This page records a search for the biaxial strain in the (0001) plane at which the density of Ti5Al2C3 (R-3m) comes to 4.19 g/cm³, with a tolerance of 0.01 g/cm³. All runs use PBE in VASP. Only the settings -3, -2, -1 and 0 % are available for runs.

The search begins with a run at 0 %, giving 4.12 g/cm³.

The current value is too low. It is known that stretching a crystal usually lowers its density, so −1 % is the sensible next step. The run at −1 % gives 4.19 g/cm³. That is within the tolerance, and the search is complete.